### Screening films with (110) faces by electron affinity

The question: which of 10 films with (110) faces has an electron affinity of 3.144 eV, within 0.080 eV? The electron affinity is calculated with HSE06@PBE in GPAW, for one candidate at a time. The geometries come from an earlier relaxation with r2SCAN. The table shows the band gap for every candidate, taken from earlier calculations.

<table>
<tr><th>candidate</th><th>crystal structure</th><th>film</th><th>band gap (eV)</th></tr>
<tr><td>Cs2IBr(110)</td><td>P4/mmm</td><td>9.3 Å</td><td>4.5</td></tr>
<tr><td>AlGa2As3(110)</td><td>Cmc2_1</td><td>11.8 Å</td><td>2.0</td></tr>
<tr><td>AlN(110)</td><td>zinc blende</td><td>4.7 Å</td><td>2.9</td></tr>
<tr><td>SnSeS(110)</td><td>Imma</td><td>10.6 Å</td><td>1.4</td></tr>
<tr><td>SiO2(110)</td><td>C222_1</td><td>8.8 Å</td><td>4.7</td></tr>
<tr><td>ZnSiP2(110)</td><td>I-42d</td><td>3.8 Å</td><td>2.3</td></tr>
<tr><td>AlSb(110)</td><td>zinc blende</td><td>6.6 Å</td><td>0.6</td></tr>
<tr><td>SiGe2Sn(110)</td><td>I-42d</td><td>8.4 Å, H-capped</td><td>1.7</td></tr>
<tr><td>CaC2(110)</td><td>I4/mmm</td><td>13.5 Å</td><td>2.8</td></tr>
<tr><td>LuPO4(110)</td><td>I4_1/amd</td><td>4.8 Å</td><td>6.1</td></tr>
</table>

We use a rule from earlier results for films with (110) faces. A larger band gap usually comes with a smaller electron affinity. This guides the choice.

We begin with SnSeS(110). It gives 5.017 eV.

Too high. The next candidate should have a larger band gap. We take Cs2IBr(110) (4.5 eV), which gives 1.283 eV.

Drawing a straight line through the last two results suggests a band gap of about 3.0 eV. Next is AlN(110), which comes nearest with 2.9 eV. It returns 3.190 eV.

The search ends here. This crystal is the one.